We seek the pressure at which ZnHgS2 (P3m1) attains a mean nearest-neighbour distance of 2.316 Å to within 0.004 Å, determining it through LDA calculations in VASP. In practice this question can only be addressed at 0, 2, 4, 6 and 8 GPa, since these are the only settings at which runs are possible.

The first run, at 0 GPa, gives 2.370 Å.

The result so far was too high, and since pressure usually brings the atoms closer together, the next run used 2 GPa, which gave 2.350 Å.

On a linear estimate the target lies at about 5.4 GPa, and at 6 GPa, the nearest setting available, one obtains 2.314 Å.

As this result falls within the tolerance around the target of 2.316 Å, the search stopped at this point.